Which of the crystals of space group Cmmm that contain iridium has the wanted formation energy?

We search 10 crystals of space group Cmmm that contain iridium for a formation energy of −0.58 eV/atom, within 0.06 eV/atom, using PBE calculations in SIESTA 5.4.2, one candidate after another.

For each candidate, the volume per atom was obtained in earlier calculations. The values are collected here.

<table>
<tr><th>candidate</th><th>volume per atom (Å³)</th></tr>
<tr><td>FeIr2Sn3</td><td>20.03</td></tr>
<tr><td>IrMoO4</td><td>11.17</td></tr>
<tr><td>TaIr3O8</td><td>11.22</td></tr>
<tr><td>RhIrO4</td><td>10.77</td></tr>
<tr><td>Ir2RuWO8</td><td>11.07</td></tr>
<tr><td>Ni3IrSi8</td><td>14.11</td></tr>
<tr><td>TiNbIr2O8</td><td>11.16</td></tr>
<tr><td>CuIr</td><td>13.67</td></tr>
<tr><td>TiAl8Ir3</td><td>18.13</td></tr>
<tr><td>Al8Ni5Cu2Ir</td><td>12.60</td></tr>
</table>

The choice is guided by earlier results for crystals of space group Cmmm that contain iridium, where a higher formation energy is mostly found together with a larger volume per atom. We start with IrMoO4. Its formation energy comes out as −1.44 eV/atom. That is too low, so the next candidate should have a larger volume per atom: CuIr, with 13.67 Å³. It gives 0.17 eV/atom. Drawing a straight line through the last two results gives a volume per atom of about 12.51 Å³. The closest remaining candidate is Al8Ni5Cu2Ir, at 12.60 Å³, which gives −0.60 eV/atom. Here the search ends, since this is the crystal we wanted.